## Tantalum-doped crystals: screening by substitution energy

The aim is to find which of 16 tantalum-doped crystals has a substitution energy of 3.779 eV, within 0.200 eV. The substitution energy is calculated for one candidate at a time with r2SCAN in VASP.

Values of change in volume per atom from earlier calculations are available for all candidates and are given below.

```
candidate,crystal structure,defect,change in volume (%)
Nb3B2,P4/mbm,"Ta-doped, cell of 30 atoms",-0.04
YB2C2,P4/mbm,"Ta-doped, cell of 40 atoms",-2.59
W4MoN5,P-6m2,"Ta-doped, cell of 40 atoms",0.47
ZrNi2Si2,I4/mmm,"Ta-doped, cell of 25 atoms",-1.46
TiC,rock salt,"Ta-doped, cell of 32 atoms",0.68
ZrHf3N4,P4/mmm,"Ta-doped, cell of 32 atoms",-0.81
Zr3HfO8,I-42m,"Ta-doped, cell of 48 atoms",-0.33
HfAl2,P6_3/mmc,"Ta-doped, cell of 36 atoms",-0.81
TiAlCu2,Heusler,"Ta-doped, cell of 32 atoms",0.45
Nb4Al2CN,P-3m1,"Ta-doped, cell of 32 atoms",-0.09
Ir,fcc,"Ta-doped, cell of 27 atoms",0.71
Cu2ZnSnS4,I-4,"Ta-doped, cell of 32 atoms",-0.63
HfNbC2,P4/mmm,"Ta-doped, cell of 32 atoms",-0.68
HfWO4,Cmmm,"Ta-doped, cell of 24 atoms",0.75
ScAl,CsCl type,"Ta-doped, cell of 32 atoms",-1.14
NbCrN,P4/nmm,"Ta-doped, cell of 24 atoms",-0.03
```

Among tantalum-doped crystals, earlier calculations indicate that those with a larger change in volume per atom generally have a lower substitution energy, and the selection was made on this basis.

Ta-doped ScAl is calculated first and gives 1.489 eV.

This result is too low, so a crystal with a smaller change in volume per atom is taken next: Ta-doped YB2C2, with −2.59 %. It gives 3.889 eV.

The calculation for Ta-doped YB2C2 gives 3.889 eV, within the tolerance of the target. In total, two runs were made.